# A screen of films with (110) faces that contain sulfur for a given surface energy

The task is to find a crystal with a surface energy of 0.74 J/m², within 0.03 J/m². There are 10 films with (110) faces that contain sulfur to choose from. We calculate them one by one with PET-MAD-S 1.6+D3(BJ) in UPET 0.3.1. For each candidate, earlier calculations provide the mean nearest-neighbour distance. The following table collects them.

```
candidate	crystal structure	film	mean nearest-neighbour distance (Å)
CuInS2(110)	I-42d	3.9 Å	2.304
BaTiS4(110)	C2/c	12.7 Å	2.313
Ba2MgSO6(110)	Fm-3m	5.5 Å	1.910
CdS(110)	zinc blende	4.2 Å	2.454
GaCuS2(110)	I-42d	5.7 Å	2.219
LaSO(110)	Cmce	5.4 Å	2.145
AlCuS2(110)	I-42d	5.7 Å	2.205
Ba2S3(110)	I4_1md	8.6 Å	2.657
AgGaS2(110)	I-42d	4.1 Å	2.262
BeS(110)	zinc blende	20.7 Å	2.077
```

For films with (110) faces that contain sulfur, earlier results link mean nearest-neighbour distance and surface energy. Where the mean nearest-neighbour distance is larger, the surface energy is mostly lower. This helps us pick candidates.

First we calculate LaSO(110). Its surface energy is 1.15 J/m².

This is too high. So we pick a crystal with a larger mean nearest-neighbour distance: BaTiS4(110), with 2.313 Å. It gives 0.40 J/m².

Linear estimate puts the mean nearest-neighbour distance at about 2.237 Å, so GaCuS2(110) (2.219 Å) is next. It gives 0.72 J/m².

This is the crystal we want. It took three runs to find it.